At which pressure does Ti (hcp) reach a c-axis Drude plasma energy of 4.006 eV, within 0.008 eV? Runs with optB88-vdW in VASP answer this. Runs are possible only at 0, 1.5, 3 and 4.5 GPa.

The starting run, at 0 GPa, yields 3.951 eV. Run one sat at the edge of the available settings and came out too low. With one side left to search, 3 GPa is next. Result: 4.057 eV. Drawing a line through the last two results gives about 1.6 GPa. At 1.5 GPa the result is 4.004 eV. Close enough to the target of 4.006 eV. Search finished.